**Surface energy across films with (11-20) faces: locating a target value**

To find a crystal with a surface energy of 1.115 J/m² within 0.100 J/m² among 12 films with (11-20) faces, candidates are calculated one after another with PBEsol in VASP.

The following table collects the mean nearest-neighbour distance of each candidate from earlier calculations.

```
candidate	crystal structure	film	mean nearest-neighbour distance (Å)
LuScPCl(11-20)	R3m	7.6 Å	2.5810
Cd4Te2SeS(11-20)	R3m	6.6 Å	2.6209
TiAl2Co(11-20)	R3m	7.1 Å	2.4098
Ag2F(11-20)	CdI2 type	4.4 Å	2.3915
NbN(11-20)	WC type	10.3 Å	2.1524
Al2NiCuPt(11-20)	P3m1	8.1 Å	2.4300
Pb2TeSe(11-20)	R-3m	8.9 Å	2.9040
Y2MgC2(11-20)	P-6m2	5.6 Å	2.2324
ZrWN2(11-20)	P-6m2	5.5 Å	2.0993
GaTlAsP(11-20)	R3m	8.3 Å	2.4204
NbB2(11-20)	P6/mmm	10.8 Å	1.9795
NiPdSi(11-20)	P3m1	7.9 Å	2.3270
```

For films with (11-20) faces, earlier results link a larger mean nearest-neighbour distance with a lower surface energy in most cases, which indicates where to look next. The search opens with NiPdSi(11-20), at 1.583 J/m². Since the result exceeds the target, the next choice is Al2NiCuPt(11-20), whose mean nearest-neighbour distance of 2.4300 Å is larger. It yields 1.679 J/m². Al2NiCuPt(11-20) does not follow the rule of thumb, since its result lies further from the target. Factors besides the mean nearest-neighbour distance play a part, and the search continues. With the result above the target, the search moves to a larger mean nearest-neighbour distance and takes LuScPCl(11-20) (2.5810 Å), which gives 1.158 J/m². The search therefore ends here, with this crystal as the one sought.